Searching crystals of space group Imm2 for a target transverse speed of sound

The question is which of 9 crystals of space group Imm2 has a transverse speed of sound of 3.307 km/s, within 0.050 km/s. We calculate the transverse speed of sound for one candidate at a time, with PBEsol in Quantum ESPRESSO.

Previous calculations provide the mean nearest-neighbour distance of all candidates, and we summarise them in the table that follows.

| candidate | mean nearest-neighbour distance (Å) |
|---|---|
| Zn2BeS3 | 2.1711 |
| In3SbAsP | 2.6373 |
| Al3SbAsP | 2.4649 |
| AlGaInP3 | 2.3958 |
| B3SbAsP | 2.0629 |
| Ga3SbAsP | 2.4562 |
| Al3SbAs2 | 2.4903 |
| In3Sb2P | 2.6398 |
| GaIn2P3 | 2.4190 |

Among crystals of space group Imm2, a larger mean nearest-neighbour distance mostly goes with a lower transverse speed of sound, as earlier results show. We use this to choose which candidate to calculate.

The first candidate is Ga3SbAsP. Its transverse speed of sound comes out as 2.800 km/s.

Since we are below the target, we move to a smaller mean nearest-neighbour distance. AlGaInP3, at 2.3958 Å, gives 3.302 km/s.

This crystal is therefore the one we were looking for, and the search ends after two runs.